At which thickness of a film with (11-20) faces does the band gap of Zn4TeSe2S (P3m1) reach 2.540 eV, within 0.060 eV? This is determined by calculations with r2SCAN+rVV10 in VASP. Prior to these calculations, all structures had been relaxed with PBE. No settings other than 4.1, 6.1, 8.2 and 10.2 Å can be run.

A first run at 10.2 Å gives 2.008 eV. With the first value too low and the first setting already at the edge of the range, all remaining candidates lie on one side. The run at 8.2 Å followed, giving 2.309 eV. The value moved toward the target without reaching it. At 6.1 Å, further along, 2.521 eV is obtained. This falls within the tolerance, so no further settings were tried.